Candidates among crystals with the zinc-blende structure for a required band gap

Which of 11 crystals with the zinc-blende structure has a band gap of 2.3 eV, within 0.1 eV? The band gap is calculated with LDA+SOC in Elk, one candidate at a time. All crystal structures had first been relaxed with PBEsol before the values were calculated.

Each candidate is listed with its mean atomic mass, which is known beforehand.

```
candidate  mean atomic mass (u)
AlP                        29.0
BP                         20.9
CdTe                      120.0
InP                        72.9
CdSe                       95.7
GaP                        50.3
ScN                        29.5
AlN                        20.5
SiGe                       50.4
TaGe                      126.8
BN                         12.4
```

The choice is guided by earlier results for crystals with the zinc-blende structure, in which the band gap is mostly smaller where the mean atomic mass is higher.

Starting with SiGe, the result is 0.4 eV.

The value falls short of the target. Next, BN is chosen for its lower mean atomic mass (12.4 u), and 4.4 eV is obtained.

A straight line through the last two results puts the target at a mean atomic mass of about 32.4 u. Of the candidates left, ScN comes nearest, at 29.5 u. It gives 2.3 eV.

The search is ended here, since this crystal is the one sought. It was found after three runs.